**Crystals that contain boron: search by minimum direct gap**

This section searches 10 crystals that contain boron for a minimum direct gap of 0.821 eV within 0.100 eV, calculating one candidate after another with HSE06 in VASP. Crystal structures were relaxed beforehand with r2SCAN+D3(BJ). For every candidate the mean atomic mass is available in advance:

```
candidate	structure	mean atomic mass (u)
AlB3P4	Pmm2	23
Al2GaB3N6	P-6m2	20
AlB2N3	P-3m1	15
AlB3N4	Pmm2	14
Al3B5N8	P-6m2	15
AlB2N3	R32	15
AlB3N4	P-6m2	14
AlB7N8	Fmm2	13
B2PN	P-6m2	17
Al3B5N8	Amm2	15
```

Among crystals that contain boron, a higher mean atomic mass has in earlier results mostly gone with a smaller minimum direct gap. The choice of candidates follows this rule. AlB3N4 (Pmm2) is calculated first. Its minimum direct gap is 4.281 eV. Too high. Next: Al2GaB3N6, with a higher mean atomic mass (20 u). Result: 2.967 eV. The value is above the target, which calls for a higher mean atomic mass. AlB3P4, at 23 u, gives 0.812 eV. This is the crystal sought. The search is complete after three runs.